### Selecting one of the crystals that contain ruthenium by its maximum zone-centre phonon frequency without LO shift

Which of 8 crystals that contain ruthenium has a maximum zone-centre phonon frequency without LO shift of 622.93 cm⁻¹, within 10.00 cm⁻¹? To answer this, we calculate the maximum zone-centre phonon frequency without LO shift of one candidate after another with PET-MAD-S 1.6 in UPET.

The mean nearest-neighbour distance of each candidate is known from earlier calculations and is listed in the following table.

| candidate | structure | mean nearest-neighbour distance (Å) |
|---|---|---|
| Ti2AlRu | P3m1 | 2.61 |
| RuWCN | Pmn2_1 | 2.06 |
| NbRu2Mo | P4/mmm | 2.74 |
| LaRu3Si2 | P6/mmm | 2.57 |
| NbRuN2 | P4/mmm | 2.14 |
| ZrNbRuC | P-6m2 | 2.37 |
| TiTaAlRu | P4mm | 2.69 |
| CdRuP2 | R3m | 2.31 |

For crystals that contain ruthenium, earlier results indicate that the maximum zone-centre phonon frequency without LO shift is mostly lower where the mean nearest-neighbour distance is larger. The choice of candidate is guided accordingly. For LaRu3Si2, the first candidate, the maximum zone-centre phonon frequency without LO shift is found to be 396.47 cm⁻¹. This is too low, so a crystal with a smaller mean nearest-neighbour distance is taken next: NbRuN2, with a mean nearest-neighbour distance of 2.14 Å. It gives 419.79 cm⁻¹. The value lies below the target, which points to a crystal with a smaller mean nearest-neighbour distance. For RuWCN, with 2.06 Å, the result is 724.24 cm⁻¹. Consider what the calculations have established. By the guiding rule and the values already obtained, the sought crystal ought to have a mean nearest-neighbour distance lying between 2.06 Å and 2.14 Å. Among the candidates not yet examined, none does. The search therefore finds no crystal, and the nearest result remains 724.24 cm⁻¹ for RuWCN.